We look for the biaxial strain in the (001) plane at which TiO2 (I4_1/amd) has an electronic permittivity of 6.74, within 0.01. The runs use PBE in the unnamed plane-wave code. We can only run the calculations at -3, -1.5, 0, +1.5 and +3 %.

First run: 0 %, giving 6.66. The result is below the target. A single run cannot tell the direction, so the next one is at +1.5 %. It gives 6.71. A straight line through the last two points gives about +2.4 %. The nearest available setting is +3 %. It yields 6.74. That matches 6.74 within the tolerance, and the search is done.